# Selecting crystals of space group P-4m2 by maximum zone-centre phonon frequency without LO shift

We calculate the maximum zone-centre phonon frequency without LO shift of 11 crystals of space group P-4m2 one after the other with PET-OMat-S in UPET, until a value lies within 20.0 cm⁻¹ of 665.1 cm⁻¹. Earlier calculations give the volume per atom of each candidate, listed below.

```
candidate    volume per atom (Å³)
ScAl5N6                    11.277
ScIn5N6                    15.854
Mo8N5                      11.586
KCuMoN2                    16.615
Mn4Co2SiGe                 11.480
ScGa5N6                    12.231
HgSnS2                     30.732
Co2Ni3Ru3                  11.974
Hf2CoPt3Si4                15.334
ZrTiO4                     10.869
AlFeNi3Pd3                 12.990
```

Earlier results show a trend for crystals of space group P-4m2. Those whose volume per atom is larger mostly have a lower maximum zone-centre phonon frequency without LO shift, and this guides the selection. First, Mn4Co2SiGe is calculated. Its maximum zone-centre phonon frequency without LO shift is 333.8 cm⁻¹. The result falls short of the target. Moving to a smaller volume per atom, we take ZrTiO4 (10.869 Å³), which gives 651.5 cm⁻¹. This crystal fits the requirement within the tolerance, which completes the search after two runs.